The question considered here is which of 9 films with (001) faces that contain gold has a density of states near the Fermi level of 0.303 states/eV per atom, within 0.010 states/eV per atom. The density of states near the Fermi level is calculated for one candidate at a time with PBE in the unnamed plane-wave code.

Previous calculations have established the mean nearest-neighbour distance of all candidates. The values are collected in the table that follows.

| candidate | crystal structure | film | mean nearest-neighbour distance (Å) |
|---|---|---|---|
| Ni2Cu3Au(001) | – | 13 Å, Ni at the surface | 2.56 |
| AgAuPd(001) | – | 12 Å, Ag at the surface | 2.82 |
| InAuSn(001) | C2/m | 5.8 Å | 2.88 |
| Au2Pd(001) | – | 12 Å, Au at the surface | 2.83 |
| LiAuPd(001) | – | 12 Å, Li at the surface | 2.66 |
| CuAuPd(001) | – | 12 Å, Cu at the surface | 2.66 |
| Mg2Cu3Au(001) | – | 13 Å, Mg at the surface | 2.60 |
| Cu5Au(001) | P2/m | 12.8 Å | 2.58 |
| Al3Cu2Au(001) | – | 13 Å, Au at the surface | 2.54 |

Within films with (001) faces that contain gold, earlier calculations show that a higher density of states near the Fermi level mostly accompanies a larger mean nearest-neighbour distance. Candidates are chosen with this in mind. The search begins with Ni2Cu3Au(001). Its density of states near the Fermi level is calculated to be 0.996 states/eV per atom. The value lies above the target. The search therefore turns to Al3Cu2Au(001), whose mean nearest-neighbour distance of 2.54 Å is smaller, and obtains 0.304 states/eV per atom. The search thus ends with this crystal, whose value matches the target of 0.303 states/eV per atom within the tolerance.